Calculations with PBE in the unnamed plane-wave code are used to find the thickness of a film with (010) faces at which CrSb2 (Pnnm) has a net spin moment per atom of 1.355 μB, within 0.020 μB. The set of permitted settings is limited to 3.4, 6.9, 10.3 and 13.8 Å.

The initial run is made at 6.9 Å and gives 1.151 μB. With one result too low and no direction known, the next run goes to 13.8 Å. It gives 1.022 μB. Since the last step led away from the target, the next run goes to the other side, at 3.4 Å, and yields 1.359 μB. This value is close enough to the target, and the search stops here.